Among 10 crystals that contain indium, we seek one whose density equals 2.96 g/cm³ within 0.20 g/cm³, evaluating the candidates one after another with BLYP+D3(BJ) in VASP. For each candidate, the mean atomic mass is already available, as shown in the following table.

```
candidate     structure  mean atomic mass (u)
LiIn              Fd-3m                    61
InAs        zinc blende                    95
InTe          rock salt                   121
InPd          CsCl type                   111
InAs          rock salt                    95
LiInPt            P-6m2                   106
InP         zinc blende                    73
LaIn          CsCl type                   127
Na3In             Fm-3m                    46
In2Au      antifluorite                   142
```

For crystals that contain indium, earlier results indicate that the density is mostly higher where the mean atomic mass is higher, and the search made use of this.

The first calculation, for InAs (rock salt), yields 6.77 g/cm³.

To bring the result down, we choose a crystal with a lower mean atomic mass, Na3In at 46 u, which gives 2.99 g/cm³.

This is the crystal that was sought, and the search ends here.